At which biaxial strain in the (001) plane does the Fermi velocity of Hf2NiCu (Amm2) equal 2.193 ×10⁵ m/s, within 0.003 ×10⁵ m/s? PBEsol calculations in Quantum ESPRESSO 7.5 are used to answer this. Runs are available at -1, -0.5, 0, +0.5 and +1 % and at no intermediate or further settings.

The first run, at 0 %, gives 2.200 ×10⁵ m/s.

The value is above the target, and the direction of change is not yet known, so a second run is done at -0.5 %, giving 2.193 ×10⁵ m/s. This is sufficiently close to the target of 2.193 ×10⁵ m/s, so the search ends after two runs.